### Finding the biaxial strain in the (11-20) plane that gives SiSbAsO7 (P6_3) a target minimum direct gap

At which biaxial strain in the (11-20) plane does the minimum direct gap of SiSbAsO7 (P6_3) reach 3.59 eV, within 0.01 eV? Calculations with HSE06@PBE in GPAW answer this. The structures were relaxed beforehand with PBE. The available settings are 0, +0.8, +1.6 and +2.4 %. Runs at other settings are not possible.

The first run, at +0.8 %, gives 3.79 eV.

This is too high, and one run does not show which way to go, so a second run is made at 0 %. It gives 3.88 eV.

Drawing a straight line through the last two runs puts the target at about +2.58 %. The run at +2.4 %, nearest to it, gives 3.59 eV.

The tolerance is met, which completes the search after three runs.